The aim is a mean nearest-neighbour distance of 1.940 Å for HfCdCu2O4 (C2/m), within 0.001 Å, by changing the biaxial strain in the (001) plane. Each setting was calculated with PBE, using VASP 6.6.1. Since the calculations can only be done at 0, +1, +2 and +3 %, the question really comes down to which of these settings gets closest.

Starting at 0 %, the value is 1.933 Å. The current result is too low, and stretching a crystal usually moves its atoms apart. Putting those two together, the next setting to try was +2 %. It gave 1.948 Å. Drawing a straight line through the last two results puts the target at roughly +0.9 %. The closest setting I could use is +1 %, and it gives 1.940 Å. Since this is within the tolerance, the search is finished, with three runs in total.